The task is to find the pressure at which HgPbSe2 (R-3m) has a mean nearest-neighbour distance of 2.994 Å, within 0.005 Å. Calculations with LAK in VASP provide the answer. Only the settings 0, 1.5, 3 and 6 GPa are available for runs.

The first run, at 6 GPa, gives 2.925 Å. So far the result is too low. We know that pressure usually brings the atoms closer together. This tells us which side to search, and the next run uses 3 GPa, which gives 2.968 Å. A linear estimate from the last two runs points to about 1.2 GPa. You take the closest setting, 1.5 GPa, and get 2.993 Å. That meets the target within the tolerance. The search ends here, after three runs.

The following table gathers the runs described above, in the order in which they ran.

```
pressure (GPa)	mean nearest-neighbour distance (Å)
6	2.925
3	2.968
1.5	2.993
```